We look among 8 crystals that contain mercury for a linear thermal expansion coefficient at 300 K of 29.4 ×10⁻⁶/K within 0.6 ×10⁻⁶/K, calculating one candidate after another with r2SCAN in VASP 6.6.1. Earlier calculations give the bulk modulus of each candidate:

| candidate | structure | bulk modulus (GPa) |
|---|---|---|
| HgSe | P3_221 | 16.2 |
| Cu2HgSiS4 | I-42m | 81.0 |
| Cu2HgSiSe4 | I-42m | 67.1 |
| MgHgO2 | R-3m | 109.2 |
| HgTe | P3_221 | 13.9 |
| Cu2HgSiTe4 | I-42m | 53.2 |
| HgS | P3_221 | 17.6 |
| CaHgO2 | R-3m | 76.4 |

Earlier results for crystals that contain mercury show that those with a higher bulk modulus mostly have a smaller linear thermal expansion coefficient at 300 K. This guides the choice.

The first candidate is Cu2HgSiSe4, with a linear thermal expansion coefficient at 300 K of 9.2 ×10⁻⁶/K.

Too low, hence HgTe, with bulk modulus 13.9 GPa, which is lower. It gives 29.3 ×10⁻⁶/K.

The result meets 29.4 ×10⁻⁶/K within the tolerance, and this crystal is the one looked for.